## Finding the pressure that gives Sr2ZrHfO6 (Amm2) the volume per atom we want

Which pressure gives Sr2ZrHfO6 (Amm2) a volume per atom of 13.51 Å³, to within 0.02 Å³? We find out by calculating with AM05 in SIESTA 5.4.2. We can only run calculations at 0, 2, 4 and 6 GPa, so those are the settings we have to work with.

The first run, at 0 GPa, gives 14.00 Å³. Right now we are too high. Here the physics helps: pressure lowers the volume per atom. That points us to 2 GPa, which gives 13.83 Å³.

The linear estimate from the last two runs puts the target at about 5.8 GPa. So we go to 6 GPa, the nearest setting we have, which gives 13.52 Å³. We are within the tolerance now, so we can stop. In total it takes three runs.